The task is to find, among 10 crystals of space group P-4m2, a crystal whose effective hole mass is 0.260 mₑ within 0.007 mₑ. Each candidate is computed in turn with PBE in Elk 10.4.9. Structural relaxation was not part of these runs: it had been done before with PBEsol. For each candidate, the band gap from earlier calculations is listed here.

| candidate | band gap (eV) |
|---|---|
| CdZnS2 | 1.502 |
| GaAlSb2 | 0.464 |
| MgZnTe2 | 1.625 |
| Mg2ZnCdTe4 | 1.550 |
| Al2SbP | 0.639 |
| AlInP2 | 1.633 |
| NbInO4 | 2.046 |
| Al3InSb2As2 | 0.871 |
| Al3InAs2P2 | 1.325 |
| MgCdTe2 | 1.529 |

Earlier results for crystals of space group P-4m2 show that those with a larger band gap mostly have a larger effective hole mass. This guides the choice of the next candidate. A first calculation on GaAlSb2 returns 0.098 mₑ. To bring the value up, the next candidate has a larger band gap: Al3InSb2As2 (0.871 eV). It returns 0.152 mₑ. From a linear estimate, the target corresponds to a band gap near 1.685 eV. The closest remaining crystal is AlInP2, at 1.633 eV, and its result is 0.256 mₑ. Here we have found the crystal in question, and no further run is needed.